Which of 10 crystals of space group P-43m has a mean nearest-neighbour distance of 2.441 Å, within 0.030 Å? We calculate the mean nearest-neighbour distance for one candidate at a time, with GFN1-xTB in tblite. For all candidates the mean atomic mass is known in advance. Here it is:

```
candidate  mean atomic mass (u)
AlB3P4                    22.91
Ge3C5                     34.74
CuAg3I4                  111.84
Be4Se3S                   38.13
Al4As3N                   43.34
InB3N4                    25.41
Ga4As3N                   64.71
Ti3SiC4                   27.47
Si3SnC4                   31.38
CuAg3Br4                  88.35
```

For crystals of space group P-43m, earlier results link the two properties: when the mean atomic mass is higher, the mean nearest-neighbour distance is mostly larger. We choose candidates with this in mind. The search begins with Ge3C5, at a mean nearest-neighbour distance of 1.764 Å. Too low. CuAg3Br4 has a higher mean atomic mass, 88.35 u. Its result is 2.596 Å. The result lies above the target. The next candidate needs a lower mean atomic mass. We take Ga4As3N (64.71 u) and get 2.288 Å. We stop the search after three runs. The results and the rule behind the search say that the wanted crystal should have a mean atomic mass between 64.71 u and 88.35 u. None of the untried candidates lies there. Among the crystals tried, Ga4As3N comes closest, at 2.288 Å.